I used revPBE+D3(BJ) in VASP to find which of 16 crystals with the rock-salt structure reaches a lattice parameter a of 5.92 Å. The tolerance was 0.09 Å, and each run covered one candidate.

For all candidates, the mean atomic mass is known beforehand:

| candidate | mean atomic mass (u) |
|---|---|
| WC | 97.9 |
| CdS | 72.2 |
| HfB | 94.7 |
| CdSe | 95.7 |
| SnSe | 98.8 |
| InP | 72.9 |
| RbBr | 82.7 |
| YSb | 105.3 |
| GaN | 41.9 |
| NiO | 37.3 |
| BiTe | 168.3 |
| MgO | 20.2 |
| MgS | 28.2 |
| LiCl | 21.2 |
| NbC | 52.5 |
| CdO | 64.2 |

For crystals with the rock-salt structure, earlier results link the two properties. Those with a higher mean atomic mass mostly have a larger lattice parameter a. I picked candidates on that basis. The search began with YSb. That gives 6.10 Å. The result is above the target. I moved to a crystal with a lower mean atomic mass, WC with 97.9 u. It comes out at 4.34 Å. That is too low. So the next candidate has a higher mean atomic mass: SnSe, at 98.8 u. It gives 5.94 Å. That matches the target of 5.92 Å. The search ends with this crystal, after three runs.